Sought: the biaxial strain in the (10-10) plane that gives GaP (wurtzite) a density of 4.22 g/cm³, within 0.01 g/cm³. All runs were made with PBEsol in VASP 6.6.1. No settings other than -2, -1, 0, +1 and +2 % were considered in the calculations.

At 0 %, the first run yields 4.17 g/cm³. The next run used -1 %, which gave 4.23 g/cm³. This setting was chosen on the side indicated by physics, since stretching a crystal usually lowers its density and the preceding value was too low. This value lies within the tolerance, so the search was concluded after two runs. By interpolation between the runs, a value of exactly 4.22 g/cm³ corresponds to about -0.83 %.